This section finds the biaxial strain in the (100) plane giving YSc2In2N5 (Immm) a minimum direct gap of 1.264 eV, within 0.020 eV, using PBEsol calculations in Quantum ESPRESSO. No runs are provided outside the set -2, -1, 0, +1 and +2 %.

At 0 %, the first calculation yields 1.182 eV. This is too low. A single run does not show which direction raises the value, so a second run is made at -1 %. It gives 1.272 eV. This is within the tolerance, and the search ends. Interpolating between the calculated points gives about -0.91 % for exactly 1.264 eV.